We look for the biaxial strain in the (111) plane that brings the band gap of MgZnAl4O8 (F-43m) to 6.31 eV (tolerance 0.03 eV), calculating with HSE06@PBE in GPAW 26.7.0. The geometries used here had been relaxed with PBE first. Only a fixed set of settings can be run here: -2, -1, 0, +1 and +2 %.

We start at 0 % and get 6.14 eV. The value is below the target. To see which way the setting acts, we try +1 % and get 5.92 eV. A straight line through the last two runs reaches the target at about -0.8 %. The nearest available setting is -1 %, which gives 6.23 eV. That was the right way, though not far enough. A run further on, at -2 %, gives 6.31 eV. Good enough. The search is finished.